Which biaxial strain in the (001) plane brings the density of InCuSe2 (P-4m2) to 5.687 g/cm³, give or take 0.008 g/cm³? Runs with rSCAN in GPAW settle it. The available runs cover -2, -1, 0, +1 and +2 % and nothing in between.

We start at -1 % and obtain 5.730 g/cm³.

It is known that stretching a crystal usually lowers its density. With the current value too high, the search moves to 0 % and obtains 5.689 g/cm³. This result falls inside the tolerance, and the search stops here.